Screening of crystals that contain arsenic by band gap

The aim was to find which of 9 crystals that contain arsenic had a band gap of 1.905 eV, within 0.030 eV. The band gap was calculated with G0W0@PBE in VASP 6.6.1 for one candidate at a time. Before these calculations, the structures were relaxed with PBEsol. For all candidates, the mean atomic mass was available beforehand. The values are listed below.

| candidate | structure | mean atomic mass (u) |
|---|---|---|
| K4HgAsP | R3m | 66 |
| BAsO4 | I-4 | 25 |
| Al3InAs4 | Cm | 62 |
| Al2GaInAs3P | Amm2 | 62 |
| Ga2InAsP2 | Imm2 | 65 |
| ScAlAs2 | P3m1 | 55 |
| GaAl3As4 | P-4m2 | 56 |
| Al3As2P | P3m1 | 44 |
| YAlAsP | R3m | 55 |

Earlier work on crystals that contain arsenic had shown a general tendency for a higher mean atomic mass to accompany a smaller band gap, and the search followed this tendency.

1. Starting with Al2GaInAs3P, the calculation gave 1.258 eV.
2. Being too low, the result led to the choice of GaAl3As4, a crystal with a lower mean atomic mass of 56 u, which yielded 1.885 eV.

The value agreed with the target of 1.905 eV, so this crystal was taken as the one sought.